At which biaxial strain in the (001) plane does the mean nearest-neighbour distance of InSb3Te4Se2 (Cm) come to 2.867 Å, within 0.001 Å? Calculations with PBE+D3(BJ) in VASP are used to answer this. Calculations are available only at the following settings: -3.6, -2.4, -1.2 and 0 %.

At 0 %, the first run yields 2.885 Å. The next run uses -2.4 % and gives 2.867 Å. This choice follows from the value so far being too high, since stretching a crystal usually moves its atoms apart. The result agrees with the target of 2.867 Å within the tolerance, so the search stops here.